Which of 11 crystals that contain titanium has a volume per atom of 10.630 Å³, within 0.200 Å³? To find out, the volume per atom was calculated for one candidate after another with r2SCAN in the unnamed code. For each candidate, the known mean atomic mass is shown in the table below.

```json
[
  {"candidate": "TiAl6Ru3 (Amm2)", "mean atomic mass (u)": 51},
  {"candidate": "Ti6NbN7 (R-3m)", "mean atomic mass (u)": 34},
  {"candidate": "ZrHfTi2MoN5 (Cm)", "mean atomic mass (u)": 53},
  {"candidate": "Ti2Al2Cu2PdPt (P-4m2)", "mean atomic mass (u)": 72},
  {"candidate": "Ba2TiMoO6 (Fm-3m)", "mean atomic mass (u)": 51},
  {"candidate": "TiPd3 (Cu3Au type)", "mean atomic mass (u)": 92},
  {"candidate": "TiAl2Mo3C2 (P3m1)", "mean atomic mass (u)": 52},
  {"candidate": "Ti3MoSi2C6 (C2)", "mean atomic mass (u)": 31},
  {"candidate": "ZrTiO4 (Pmmn)", "mean atomic mass (u)": 34},
  {"candidate": "TiNbO4 (Cm)", "mean atomic mass (u)": 34},
  {"candidate": "TiAl5Ir (P4/mmm)", "mean atomic mass (u)": 54}
]
```

In earlier results for crystals that contain titanium, the mean atomic mass and the volume per atom mostly rise together, with a higher mean atomic mass going with a larger volume per atom, and this guided the choice.

The search started with TiPd3, giving a volume per atom of 14.746 Å³.

As this is too high, a crystal with a lower mean atomic mass was needed, and ZrHfTi2MoN5, at 53 u, gives 10.654 Å³.

Since this is within the tolerance, the search ended here with the crystal that was being looked for, having needed two runs.